Tuning the volume per atom of CaO (rock salt) by pressure

Problem: find the pressure for which the volume per atom of CaO (rock salt) equals 12.202 Å³ within a tolerance of 0.070 Å³. Calculations use PBEsol in Quantum ESPRESSO 7.5. Consider only 0, 4, 8, 12 and 16 GPa, since runs at any other setting are not possible here.

At 4 GPa, the calculation yields 13.123 Å³. The current result is too high. It is known that pressure lowers the volume per atom. The search therefore moves to 8 GPa, which gives 12.757 Å³.

Right direction, too small a step. At 12 GPa the calculation gives 12.436 Å³. A straight line through the last two runs reaches the target at about 14.9 GPa. The nearest available setting is 16 GPa, which gives 12.154 Å³. This meets the target of 12.202 Å³ within the tolerance. The search ends after four runs.

The following table lists each run in turn, from first to last.

| pressure (GPa) | volume per atom (Å³) |
|---|---|
| 4 | 13.123 |
| 8 | 12.757 |
| 12 | 12.436 |
| 16 | 12.154 |